The task is to find the biaxial strain in the (0001) plane at which NbTe2 (CdI2 type) has a maximum zone-centre phonon frequency without LO shift of 254.03 cm⁻¹. A deviation of 1.00 cm⁻¹ is allowed. Each run is a calculation with PBE+D3(BJ), done in the unnamed code. The runs can be done at -3, -1.5, 0, +1.5 and +3 %. No other settings are possible.

We start at +3 %. The result is 247.46 cm⁻¹. Step 2. The value from the first run is too low. That run used an end setting, so all remaining settings lie on one side of it. We take +1.5 % next. The result is 253.53 cm⁻¹. This is within the tolerance, so the search ends.